## The minimum direct gap of Ba3ZnP2S (P4/mmm) as the pressure is varied

In this exercise we ask at which pressure the minimum direct gap of Ba3ZnP2S (P4/mmm) reaches 1.03 eV, within 0.01 eV. We answer the question with r2SCAN calculations in GPAW. The crystal structures used here had been relaxed beforehand with PBE. For this task, the runs have been set up at 0, 0.5, 1 and 1.5 GPa and at no other settings.

At 1 GPa, where we start, the calculation gives 0.99 eV. The value lies below the target. Since one run does not show the direction, we try 1.5 GPa next, which gives 0.94 eV. Fitting a straight line through the last two runs, we expect the target at about 0.60 GPa, so the next run is at 0.5 GPa, the nearest possible setting. It gives 1.03 eV. That meets the target of 1.03 eV: at 0.5 GPa the value is 1.03 eV, and the search ends after three runs.